Dependence of the volume per atom of LiTaO3 (R3c) on biaxial strain in the (11-20) plane

The biaxial strain in the (11-20) plane required for the volume per atom of LiTaO3 (R3c) to reach 9.872 Å³, within a tolerance of 0.030 Å³, is located by a series of PET-OMAD-S+D3(BJ) runs in UPET. Runs could be performed at -2.4, -1.2, 0, +1.2 and +2.4 % only.

An initial run at 0 % yields 10.235 Å³. The value obtained so far was too high. Since stretching a crystal usually gives it more volume, the search was moved to -1.2 %, where 10.063 Å³ was obtained. From a straight line through the two most recent results, the target is expected at about -2.5 %. At -2.4 %, the nearest available setting, 9.890 Å³ is obtained. The target of 9.872 Å³ is thus met within the tolerance, and no further runs were required.